Searching crystals of space group Cmm2 that contain oxygen for a chosen lattice parameter b

To find a lattice parameter b of 6.6808 Å, within 0.0100 Å, among 9 crystals of space group Cmm2 that contain oxygen, we evaluate the candidates one at a time with LDA in SIESTA.

The known mean atomic mass of the candidates is collected in the following table.

| candidate | mean atomic mass (u) |
|---|---|
| Hf2NbFeO8 | 52.81 |
| TiIr2WO8 | 62.01 |
| HfSiGe2O8 | 39.99 |
| SiGe2SnO8 | 35.00 |
| Ir2RuWO8 | 66.45 |
| Hf2TiNbO8 | 52.15 |
| Hf2NbVO8 | 52.40 |
| WSiGe2O8 | 40.43 |
| ZrSiGe2O8 | 32.71 |

The choice follows a trend from earlier results for crystals of space group Cmm2 that contain oxygen: those with a higher mean atomic mass mostly have a larger lattice parameter b.

The first candidate is ZrSiGe2O8, and its lattice parameter b is 6.3751 Å. The result falls short of the target. We turn to a crystal with a higher mean atomic mass, Hf2NbVO8 with 52.40 u, and obtain 6.6544 Å. From the last two results, a linear estimate places the target at a mean atomic mass of about 54.26 u. We choose Hf2NbFeO8, whose mean atomic mass of 52.81 u is nearest, and obtain 6.6813 Å. This matches the target of 6.6808 Å, and the search stops after three runs.